The question here is what strain along [100] under uniaxial stress brings the uniaxial stress of Al2CoRh (P4/mmm) to 4.08 GPa, within 0.40 GPa. Runs with RPBE in SIESTA 5.4.2 are used to find it. The settings covered by the runs are -1.5, -0.75, +0.75 and +1.5 %. No other settings can be checked with this data.

The search starts at −0.75 %, where the result is −2.09 GPa.

So far the value is too low. It is known that more stretching needs more tensile stress. This points to +1.5 % as the next setting, and the run there gives 3.92 GPa. This is within the tolerance, and the search ends after two runs.